Goal for Mn (bcc): find the volume per atom at which its pressure reaches -21.2 GPa, within 2.0 GPa. We calculate this with BLYP in the unnamed plane-wave code. The available settings are limited to 10.315, 11.211, 12.108 and 12.556 Å³, and the answer must be sought among these.

The first run, at 11.211 Å³, gives 0.0 GPa. 12.556 Å³ is the next setting to try, since the current value is too high and a smaller volume means a higher pressure. It comes out at -21.7 GPa. That is within the tolerance, so the search stops here after two runs. By interpolation between runs, -21.2 GPa exactly would sit at about 12.525 Å³.